The aim here is to find the pressure at which Cr4AlCuS8 (F-43m) has a lattice parameter a of 9.81 Å to within 0.02 Å. We address this with PBEsol in VASP. Runs are available at 0, 4, 8 and 12 GPa and at no other settings.

Our first calculation was done at 8 GPa. It yields 9.60 Å. The value so far is too low. Since pressure usually shortens the lattice parameters, the next run moved to 0 GPa, which gave 9.82 Å. That result lies within the tolerance, and no further runs were needed. The search took two runs in total.